# Progress report: pressure and the density of AlGa3O6 (Cm)

This part concerns AlGa3O6 (Cm). Using SevenNet-0 calculations in SevenNet, I search for the pressure at which its density is 5.304 g/cm³, give or take 0.010 g/cm³. My runs are restricted to 0, 2, 4 and 8 GPa.

My first calculation was at 0 GPa. The result is 5.169 g/cm³. The value so far was too low. Since pressure raises the density, I moved to 4 GPa, on the side this points to, and obtained 5.298 g/cm³. This meets the target within the tolerance, so I concluded the search after two runs.